The aim is to find, by calculation with SevenNet-l3i5 in SevenNet 0.13.0, the pressure for which the lattice parameter b of Sr2CaF6 (Immm) equals 5.49 Å within 0.01 Å. Calculations are available at 0, 5, 10 and 15 GPa and at no other settings.

A first calculation is made at 0 GPa and returns 5.75 Å. The value so far is too high. Since pressure usually shortens the lattice parameters, the next setting is 10 GPa, which gives 5.56 Å. Drawing a straight line through the two latest points, one expects the target at roughly 13.7 GPa. At 15 GPa, the nearest setting available, the calculation gives 5.49 Å. This lies within the tolerance of the target, and the search ends after three runs.